The mean nearest-neighbour distance of YIn3 (Cu3Au type) as a function of pressure, and where it hits the target

At which pressure does the mean nearest-neighbour distance of YIn3 (Cu3Au type) reach 3.2353 Å, within 0.0060 Å? We answer this with PBE calculations in VASP. The settings available for the runs are 0, 2, 4, 6 and 8 GPa, and no others.

We start at 8 GPa and get 3.1689 Å.

Because pressure usually brings the atoms closer together and the current value is too low, the next setting to try is 6 GPa. This yields 3.1937 Å.

Following a straight line through the two latest results, the target should lie near 2.6 GPa. The run at 2 GPa, the nearest setting, gives 3.2521 Å.

The linear estimate from the last two runs puts the target near 3.2 GPa. We run at 4 GPa, the closest setting available, and get 3.2209 Å.

The search stops here. The results for 2 GPa and 4 GPa, adjacent settings, enclose the target of 3.2353 Å, but neither is close enough. We record 4 GPa, with 3.2209 Å, as the closest, and estimate by linear interpolation that the target would be reached at about 3.1 GPa.